# NiSi2 (fluorite) and strain along [001] under uniaxial stress: a step-by-step search for a wanted volume per atom

Here we search for the strain along [001] under uniaxial stress that brings the volume per atom of NiSi2 (fluorite) to 12.94 Å³, to within 0.01 Å³. Each trial is a calculation with r2SCAN in VASP 6.6.1. Only -1.5, 0, +1.5 and +3 % are available as settings for the runs, and any answer must be chosen from among them.

A first run at +3 % gives us 13.06 Å³. Since the result so far is too high and since stretching a crystal usually gives it more volume, the sensible next step is 0 %. Running it gives 12.98 Å³. A linear estimate from the last two runs points to roughly -1.5 %. The nearest setting we can use is -1.5 %, which gives 12.94 Å³. The result lies within the tolerance, which means the search is finished. Reaching 12.94 Å³ took three runs.